A target density among crystals that contain tantalum

One candidate at a time, the density of 11 crystals that contain tantalum is calculated with PBEsol in VASP until one comes to 5.6 g/cm³ within 0.3 g/cm³. The mean atomic mass of each candidate is already known and is listed below.

| candidate | structure | mean atomic mass (u) |
|---|---|---|
| HfTaWN3 | P3m1 | 97.55 |
| GdTaO4 | P2/c | 67.03 |
| ZrTa7Si8 | Pmmm | 98.91 |
| Ta2RuN3 | P-6 | 84.17 |
| TaVN | P3m1 | 81.97 |
| Hf2TaSiC2 | P3m1 | 98.34 |
| ZrTaMoSi6 | P2 | 59.63 |
| K4TaGaCl12 | R-3m | 46.25 |
| TaVN2 | P-3m1 | 64.98 |
| TaV2Si3C6 | P3m1 | 36.60 |
| Ba3Ta2PbO9 | P-3m1 | 75.01 |

The choice is guided by earlier results for crystals that contain tantalum: where the mean atomic mass is higher, the density is mostly higher too.

A first calculation, for TaVN2, gives 11.2 g/cm³. As the value is above the target, TaV2Si3C6 is chosen next for its lower mean atomic mass of 36.60 u. It yields 5.4 g/cm³. The result is close enough to the target, and the search among crystals stops here.